The question is at which strain along [0001] under uniaxial stress the maximum zone-centre phonon frequency without LO shift of MgGeN2 (P3m1) reaches 790.3 cm⁻¹, within 2.0 cm⁻¹. Calculations with MACE-MPA-0 in MACE provide the answer. Calculations are available only at -1.5, 0, +1.5 and +3 %, so the search is confined to these settings.

The first calculation, at -1.5 %, gives 794.9 cm⁻¹.

With the first run placed at one end of the range of settings and its result too high, the remaining candidates all lay on one side, and the following run, at 0 %, gave 786.4 cm⁻¹.

Although the target of 790.3 cm⁻¹ lies between the values obtained at the neighbouring settings -1.5 % and 0 %, neither value is within the tolerance, so the search found no setting. The nearest result, 786.4 cm⁻¹, belongs to 0 %, and interpolating along a straight line gives about -0.7 % as the point where the target would be reached.